## Adjusting strain along [11-20] under uniaxial stress to reach a chosen band gap in La2SnPbO6 (R-3)

Aim: find the strain along [11-20] under uniaxial stress at which the band gap of La2SnPbO6 (R-3) reaches 2.52 eV, within 0.01 eV. Calculations with PBE in CP2K 2026.2 answer this. The choice of setting is limited to -1.2, 0, +1.2 and +2.4 %.

First run at -1.2 %. Result: 2.60 eV. Run 1 was at an end of the available range. The value was too high. The search continues on the one remaining side. Setting +1.2 % gives 2.55 eV. A straight line through the last two runs reaches the target at about +2.6 %. The nearest available setting is +2.4 %. It gives 2.52 eV. This is close enough. The search stops.